Among 14 sheets that contain sulfur, I look for one whose electron affinity is 3.66 eV within 0.07 eV. Each candidate gets its own r2SCAN+rVV10 calculation in VASP 6.6.1. I took the structures from an earlier relaxation with r2SCAN+D3(BJ). Earlier calculations provide the band gap for all candidates, as follows.

```
candidate           form  band gap (eV)
ZrHf3Se3S5  single layer           1.06
ZrHfS4          2 layers           1.48
MoS2        single layer           1.78
Ga2SeS      single layer           2.66
WSeS        single layer           1.83
Zr3Se2S4    single layer           1.25
Mo2SeS3         2 layers           1.17
Bi2S2O      single layer           1.14
HfSnSe2S2   single layer           0.28
GaS             2 layers           2.51
Cu2WS4          4 layers           1.68
Pt2SnS6     single layer           1.71
WMoS4       single layer           1.85
Nb2SeS3Br4      3 layers           1.48
```

For sheets that contain sulfur, earlier results link a larger band gap to a lower value of electron affinity in most cases. I pick candidates with this in mind. My first run is for WSeS, and the result is 3.77 eV. Above the target. A crystal with a larger band gap comes next, WMoS4 with 1.85 eV, giving 4.20 eV. The result for WMoS4 moved away from the target, against the rule of thumb, so the band gap is not all that counts. I continue the search. Being above the target, this calls for a larger band gap. The next candidate is therefore GaS, whose band gap of 2.51 eV leads to 3.62 eV. That matches the target of 3.66 eV within the tolerance, and I stop after three runs.